We sought the biaxial strain in the (100) plane at which the mean nearest-neighbour distance of Ni5Ge3 (C2/c) reaches 2.3666 Å, within 0.0020 Å. The mean nearest-neighbour distance was calculated with PBE in SIESTA 5.4.2. Only -3, -2, -1 and 0 % are available as settings for the runs.

We started at 0 %. This gives 2.4044 Å.
The current result is too high. Because stretching a crystal usually moves its atoms apart, the search moved to -2 %, which gave 2.3808 Å.
The linear estimate is -3.2 %. The nearest setting we can use is -3 %. It gives 2.3672 Å.
This meets the target within the tolerance. The search required three runs.

The table below lists all runs in the order in which they were made.

| strain (%) | mean nearest-neighbour distance (Å) |
|---|---|
| 0 | 2.4044 |
| -2 | 2.3808 |
| -3 | 2.3672 |